Tuning the mean nearest-neighbour distance of ZnTe (P6_3mc) by varying the pressure

I wanted to know at which pressure the mean nearest-neighbour distance of ZnTe (P6_3mc) would come to 2.5940 Å, within 0.0040 Å. This was worked out with PET-MAD-S 1.6+D3(BJ) calculations in UPET 0.3.1. The only settings at which runs could be carried out were 0, 2, 4 and 6 GPa.

A first run was made at 0 GPa. It gave 2.6273 Å. At this point the value was too high. From physics, pressure usually brings the atoms closer together. Following this, 2 GPa was run next and gave 2.5951 Å. Since this lay within the tolerance, no further runs were needed, and two runs had been made in total.